Which of 12 crystals of space group P2_1/m has a mean nearest-neighbour distance of 1.34 Å, within 0.03 Å? We calculate the mean nearest-neighbour distance with rVV10 in the unnamed plane-wave code, one candidate at a time.

For every candidate, the mean atomic mass is known in advance:

```
candidate  mean atomic mass (u)
MoSe3                      83.2
MoS3                       48.0
ZnPbO2                     76.1
HfS3                       68.7
ZnSnO2                     54.0
PbH9C3I                    27.1
ZrTiSe2S2                  60.2
ZnGeO2                     42.5
ZrSe3                      82.0
HfSe3                     103.9
ReMoO6                     47.3
ZrS3                       46.9
```

For crystals of space group P2_1/m, earlier results link a higher mean atomic mass to a larger mean nearest-neighbour distance in most cases. The search uses this to pick candidates.

The first candidate is ZrS3, with a mean nearest-neighbour distance of 2.37 Å. Since the value is too high, we choose PbH9C3I, whose mean atomic mass is lower at 27.1 u. Its result is 1.32 Å. This crystal is the one the search looks for, and the search ends after two runs.